Determination of the biaxial strain in the (0001) plane required for a target minimum direct gap in MoSe2 (P6_3/mmc)

For MoSe2 (P6_3/mmc), the biaxial strain in the (0001) plane required to bring the minimum direct gap to 1.37 eV, within 0.02 eV, was established by a series of rev-vdW-DF2 calculations with CP2K. Only the settings -2, -1, 0, +1 and +2 % could be sampled in the calculations.

A value of 1.23 eV resulted from the initial run at +2 %. The first run was performed at an end of the range of settings and fell short of the target. The remaining candidates therefore lay on one side only, and the calculation was repeated with 0 %, giving 1.40 eV. Since the target is bracketed by the runs at 0 % and +2 %, a run at +1 %, between the two, was performed, yielding 1.31 eV. Although the target of 1.37 eV is bracketed by the results for the neighbouring settings 0 % and +1 %, both deviate from it by more than the tolerance. The best agreement is found for 0 %, with 1.40 eV. By linear interpolation, the target would be reached at roughly +0.3 %.